# Locating the pressure at which InCuSnO4 (Pmc2_1) reaches a set mean nearest-neighbour distance

At which pressure does the mean nearest-neighbour distance of InCuSnO4 (Pmc2_1) reach 2.096 Å, within 0.001 Å? We answer this with PBEsol calculations in VASP. Runs are possible only at 0, 2.5, 5, 7.5 and 10 GPa, so the answer is limited to these settings.

We start at 0 GPa and obtain 2.109 Å. So far the result is too high. It is known that pressure usually brings the atoms closer together. This points to 2.5 GPa as the next setting, which yields 2.103 Å. A linear estimate from the last two runs puts the target near 5.4 GPa. We run at 5 GPa, the closest available setting, and obtain 2.096 Å. The result is close enough to 2.096 Å, and no further runs are needed.